This search looks for the biaxial strain in the (001) plane that gives Ta2Cd2O7 (Fd-3m) a density of 8.43 g/cm³. The tolerance is 0.03 g/cm³. Each run uses PBEsol in VASP 6.6.1. Settings are fixed in advance. They are -3, -1.5, 0, +1.5 and +3 %, and runs are possible at these only.

First run: at 0 %, the value is 8.27 g/cm³.

The value so far is too low. It is known that stretching a crystal usually lowers its density. The next setting is therefore -1.5 %. It gives 8.41 g/cm³.

The result meets the target of 8.43 g/cm³ within the tolerance. The search stops after two runs.